For SiC (P3m1), the pressure is varied until the calculated volume per atom equals 10.352 Å³ within 0.010 Å³. All runs use EDIP in LAMMPS. Calculations are available only at the following settings: 0, 1.5, 3 and 4.5 GPa.

A first calculation at 0 GPa yields 10.377 Å³.

The value so far is too high. Since pressure lowers the volume per atom, the next run uses 3 GPa, which gives 10.241 Å³.

The target falls between the runs at 0 GPa and 3 GPa. The next run is therefore placed at 1.5 GPa and gives 10.309 Å³.

The target of 10.352 Å³ lies between the results for the neighbouring settings 0 GPa and 1.5 GPa, but neither result is within the tolerance. The closest is 0 GPa, with 10.377 Å³. A straight line between the two results reaches the target at about 0.6 GPa.